The task is to find which of 8 crystals of space group Pnma that contain phosphorus comes to a lattice parameter c of 6.65 Å, allowing 0.05 Å. The candidates are calculated with CHGNet 0.3.0 in the chgnet package, one at a time.

The table below lists the known mean atomic mass for each of the candidates.

| candidate | mean atomic mass (u) |
|---|---|
| NbMnP | 60 |
| MnP | 43 |
| NaMnPO4 | 25 |
| FeP | 43 |
| CrCoP | 47 |
| HfCoP | 89 |
| FeCoP | 49 |
| MnCoP | 48 |

Previous results for crystals of space group Pnma that contain phosphorus indicate that the lattice parameter c is mostly larger where the mean atomic mass is higher. This relation guided the search. MnP is calculated first, with a result of 5.78 Å. The result lies below the target, so NbMnP is tried next, as its mean atomic mass is higher (60 u). It gives 7.20 Å. A linear estimate points to a mean atomic mass of about 53 u. Among the remaining crystals, FeCoP is closest (49 u). For it, 6.66 Å is found. The result is within the tolerance, which means this crystal is the answer, found after three runs.